Search over 9 crystals that contain oxygen for a volume per atom of 10.439 Å³, within 0.100 Å³. One MACE-MPA-0 calculation per candidate, run in MACE 0.3.16. Each candidate's mean atomic mass is known in advance, as follows:

```
candidate   structure  mean atomic mass (u)
Li3Ni2SbO6       C2/m                 29.66
La2S2O         P2_1/c                 71.59
Sc3GaO6            Cm                 30.06
Y2ScTiO6         I4/m                 36.66
ScTaSi2O8       I-4m2                 34.17
TaO2         I4_1/amd                 70.98
TaRuSn2O6       Fm-3m                 61.54
Hf2TiO6         P-3m1                 55.65
TaAl3O7        C222_1                 33.99
```

Among crystals that contain oxygen, a higher mean atomic mass has mostly gone with a larger volume per atom in earlier results. The search uses this to pick candidates.

The first candidate is ScTaSi2O8. Its volume per atom comes out as 10.755 Å³. Above target. Next is TaAl3O7, with a lower mean atomic mass of 33.99 u: 10.396 Å³. That is within the tolerance around the target of 10.439 Å³, so this crystal is the answer. The search took two runs.